Here is the question. Which of these 10 crystals that contain fluorine has a density of 2.609 g/cm³, within 0.400 g/cm³? We calculate the density one candidate at a time, with PBE in VASP.

Each candidate comes with a known mean atomic mass. The table shows these values.

| candidate | structure | mean atomic mass (u) |
|---|---|---|
| Zr3Si2F | P6/mmm | 58.1 |
| Si2GeF4 | I4/mmm | 29.3 |
| HgPtSeF3 | Immm | 88.6 |
| Ta3F | P6_3/mmc | 140.5 |
| PbF2 | Pnma | 81.7 |
| ScF5 | P4/mmm | 23.3 |
| GaF3 | Pm-3n | 31.7 |
| Y3Si2F | P-6m2 | 57.0 |
| Sm3F2 | P4/mmm | 97.8 |
| Ta5F2 | Cmmm | 134.7 |

We can lean on earlier results for crystals that contain fluorine. In those, the density is mostly higher where the mean atomic mass is higher. So we pick candidates with that in mind.

First up is Ta3F, which gives 13.646 g/cm³. Too high. We move to Si2GeF4, whose mean atomic mass is lower at 29.3 u. That gives 3.390 g/cm³. The value is above the target. Next comes a crystal with a lower mean atomic mass: ScF5, at 23.3 u. Its result is 2.844 g/cm³. That result falls inside the tolerance. The search ends here with this crystal, after three runs.